This section identifies which of 11 crystals that contain hafnium reaches a formation energy of -1.19 eV/atom to within 0.08 eV/atom. Each candidate is calculated in turn with SOGGA in VASP 6.6.1.

For each candidate, the volume per atom from earlier calculations is given below.

\begin{tabular}{lrr}
\hline
candidate & structure & volume per atom (Å³) \\
\hline
Hf5TiSi4 & P4/m & 17.085 \\
ScHfAl & P4/nmm & 21.276 \\
HfSi & Cmcm & 16.517 \\
HfSi3O8 & Immm & 9.000 \\
Hf3Ti3Si4 & Amm2 & 16.082 \\
HfTa3C4 & Pmmm & 11.159 \\
HfSiO4 & I4\_1md & 10.080 \\
HfSe & NiAs type & 18.416 \\
ZrHf2CN2 & Imm2 & 11.726 \\
Hf3GaN2 & Immm & 13.857 \\
Hf3Si2 & P4/mbm & 17.449 \\
\hline
\end{tabular}

Earlier results for crystals that contain hafnium link a larger volume per atom to a higher formation energy in most cases, and the candidates are chosen accordingly.

1. The calculation begins with Hf3Ti3Si4 and yields -0.88 eV/atom.
2. This is above the target, so a crystal with a smaller volume per atom is next: Hf3GaN2, with 13.857 Å³. It gives -1.16 eV/atom.

The search is thus complete after two runs, with this crystal as the result.